The aim is to find the strain along [001] under uniaxial stress that brings the uniaxial stress of Sc4InN5 (C2/m) to 3.984 GPa, to within 0.600 GPa. Calculations use PBEsol in VASP 6.6.1. Any run has to use one of -1.6, -0.8, +0.8 and +1.6 %.

The first run, at -1.6 %, gives -5.850 GPa. It is known that more stretching needs more tensile stress. As the current value is too low, the search moves to -0.8 % and obtains -2.935 GPa. Linearly, the last two runs point to about +1.10 %. Running at +0.8 %, the nearest available, yields 2.945 GPa. Going further in the same direction, +1.6 % returns 5.891 GPa. Neither +0.8 % nor +1.6 %, which are neighbours among the available settings, gives a result within the tolerance, although 3.984 GPa lies between the two. Of these, +0.8 % is closer, with 2.945 GPa. A linear estimate places the target near +1.08 %.